### Which biaxial strain in the (11-20) plane gives Nb5N6 (P6_3/mcm) the wanted mean nearest-neighbour distance

To find the biaxial strain in the (11-20) plane at which Nb5N6 (P6_3/mcm) has a mean nearest-neighbour distance of 2.139 Å (within 0.003 Å), I ran r2SCAN calculations in VASP. We can run the calculations at -2, -1, 0, +1 and +2 % and at no other setting.

The first run, at 0 %, gives 2.149 Å.

So far the value is too high. The next setting follows from the fact that stretching a crystal usually moves its atoms apart, which points to −2 %. Its result is 2.118 Å.

Linearly, the last two runs point to about −0.6 %. The nearest setting is −1 %, and the calculation there gives 2.133 Å.

The target of 2.139 Å lies between the results for the neighbouring settings −1 % and 0 %, but neither is within the tolerance. The closer one is −1 %, at 2.133 Å. A straight line between the two results reaches the target at about −0.6 %.